The question is at which biaxial strain in the (001) plane the volume per atom of NiCu2 (I4/mmm) reaches 11.620 Å³, within 0.009 Å³. Calculations with MEAM in LAMMPS 22 Jul 2025 answer it. Calculations can be performed at -0.8, 0, +0.8 and +1.6 % and at no other setting.

The search starts at +0.8 %. The result is 11.557 Å³.
Status: the value is too low. Known relation: stretching a crystal usually gives it more volume. Next setting: +1.6 %. Result: 11.615 Å³.
This lies within the tolerance. The search ends after two runs.